Calculations with LAK in VASP were made, one candidate at a time, to find which of 14 crystals that contain indium had a band gap of 1.3 eV within 0.2 eV. These calculations used structures relaxed previously with r2SCAN. The mean atomic mass of each candidate was already known and is listed below.

| candidate | structure | mean atomic mass (u) |
|---|---|---|
| GaInAs2 | P3m1 | 84 |
| AgInTe2 | P-42_1m | 119 |
| ScAl2InSe6 | Cm | 69 |
| InCo2 | P6_3/mmc | 78 |
| In2Ni3Sb2 | C2/m | 93 |
| Sr2TaInO6 | C2/m | 57 |
| Lu2Sc2Ga2InN7 | Imm2 | 57 |
| In3Sb2N | P3m1 | 100 |
| In2CoAg3O6 | C2/m | 59 |
| ScAlIn2N4 | I-4 | 45 |
| InCu2 | P-3m1 | 81 |
| Sr2TaInO6 | P2_1/c | 57 |
| Al5InP6 | P3m1 | 36 |
| In4TeSeO4 | Cmmm | 73 |

Previous results for crystals that contain indium indicated that the band gap mostly fell as the mean atomic mass rose, those with a higher mean atomic mass having a smaller band gap. The search followed this.

Al5InP6 came first and gave a band gap of 2.0 eV. The result was too high. Next came ScAlIn2N4, with a higher mean atomic mass of 45 u, which gave 2.4 eV. Against the rule of thumb, ScAlIn2N4 took the result further from the target. The mean atomic mass was clearly not the only factor, and the search continued. Since the value exceeded the target, In2CoAg3O6, with its higher mean atomic mass of 59 u, was taken next, giving 1.4 eV. The crystal sought had been found, after three runs.